### Crystals that contain zirconium screened by bulk modulus

Starting from 10 crystals that contain zirconium, candidates were calculated one by one with PBEsol in the unnamed plane-wave code to find one with a bulk modulus of 199.2 GPa, within 9.0 GPa. For each candidate, the mean nearest-neighbour distance from earlier calculations is given here.

```
candidate           mean nearest-neighbour distance (Å)
ZrNbV2N4 (P4/mmm)                                 2.118
Zr4AsN3 (Pm-3m)                                   2.409
Zr2SiSnO8 (P-1)                                   1.908
ZrHfTi4N6 (C2/m)                                  2.141
Mg2ZrTiO6 (P4/mmm)                                2.101
La3ZrO (Pm-3m)                                    2.708
ZrNbMo2N4 (P2/m)                                  2.182
ZrTe (NiAs type)                                  2.898
ZrHfCo4Si4 (Cmmm)                                 2.346
SrZrSi2 (Amm2)                                    2.664
```

Candidates were chosen using a trend seen in earlier results for crystals that contain zirconium, where a larger mean nearest-neighbour distance mostly came with a lower bulk modulus.

The first candidate was La3ZrO, with a bulk modulus of 69.0 GPa. To raise the value, a smaller mean nearest-neighbour distance was needed. ZrNbMo2N4, with a mean nearest-neighbour distance of 2.182 Å, came next and gave 329.4 GPa. The straight line through the two latest results met the target at a mean nearest-neighbour distance of about 2.445 Å, and Zr4AsN3, at 2.409 Å, was the nearest candidate left. It gave 204.0 GPa. This crystal met the target of 199.2 GPa and was therefore the one sought.